The question addressed here is which biaxial strain in its plane gives GeSe (single layer) a film height of 2.48 Å, with a tolerance of 0.01 Å. The answer is obtained from PBE calculations in VASP. Calculations are available only at the following settings: 0, +1.5, +3 and +6 %.

Starting at 0 %, the value obtained is 2.60 Å.
At the extreme setting used first, the computed value is too high. The remaining settings lie on a single side, and +3 % is taken next. It gives 2.52 Å.
Moving in the same direction as before, the next run is made at +6 %. It gives 2.46 Å.
The target of 2.48 Å lies between the results for +3 % and +6 %, which are neighbouring settings, but neither result is within the tolerance. The closer of the two is +6 %, with 2.46 Å. Linear interpolation between the two results places the target at about +5.0 %.

The following table records every run described above, in the order of execution.

\begin{tabular}{lr}
\hline
strain (\%) & height (Å) \\
\hline
0 & 2.60 \\
3 & 2.52 \\
6 & 2.46 \\
\hline
\end{tabular}